Which of 11 crystals that contain cadmium has a volume per atom of 26.030 Å³, within 0.800 Å³? We calculate the volume per atom with r2SCAN in the unnamed plane-wave code, one candidate at a time.

Each candidate comes with a known mean atomic mass, listed here.

```
candidate     structure  mean atomic mass (u)
Cd2HgO3            R-3m                    79
ZnCd5Se3S3         P3m1                    80
Zn2CdHg2Te5        Imm2                   128
Mg2Cd2SiSnO8       Imm2                    39
MgCdHg3Te5         Imm2                   138
YCdPt2P          P4/nmm                   124
CdCu2PbTeS3          Cm                    84
CdHg2S3          Cmc2_1                   102
Cd2BiCl            R-3m                   117
Cd2HF3            Pn-3m                    47
NaCdSb             Pnma                    86
```

Earlier calculations on crystals that contain cadmium reveal a trend: the crystals with a higher mean atomic mass mostly show a larger volume per atom as well. The search follows this trend.

A first calculation, for Mg2Cd2SiSnO8, returns 11.674 Å³.

Since the result falls short of the target, the next candidate has a higher mean atomic mass. We take CdHg2S3 (102 u) and find 25.832 Å³.

The result meets the target of 26.030 Å³, so this crystal is the one sought.